We ask which of 14 crystals of space group Fm-3m has a longitudinal speed of sound of 3.73 km/s, within 0.20 km/s, and calculate the longitudinal speed of sound one candidate at a time with SevenNet-0 in SevenNet. The following table collects the volume per atom of the candidates, taken from earlier calculations.

| candidate | volume per atom (Å³) |
|---|---|
| Sr2TiMnO6 | 11.8 |
| Ba2ZrTaO6 | 14.8 |
| K2SiF6 | 15.7 |
| Sr2HfTiO6 | 13.2 |
| RbNa2BiI6 | 53.0 |
| Rb2SiF6 | 17.7 |
| Ag2SiF6 | 13.6 |
| Sr6SnPbO2 | 28.2 |
| In6IrSi2O8 | 15.7 |
| Na2NbVO6 | 11.8 |
| BaCaHf2O6 | 14.3 |
| Ca6ZrO8 | 14.9 |
| Ca2MgSO6 | 10.4 |
| Li3P | 13.2 |

The choice follows a trend in earlier results for crystals of space group Fm-3m: a larger volume per atom usually comes with a lower longitudinal speed of sound. We begin with Na2NbVO6, which gives 8.33 km/s. Since the value lies above the target, we choose a larger volume per atom and calculate Sr6SnPbO2 (28.2 Å³), which gives 3.67 km/s. The search ends with Sr6SnPbO2, at 3.67 km/s, after two runs.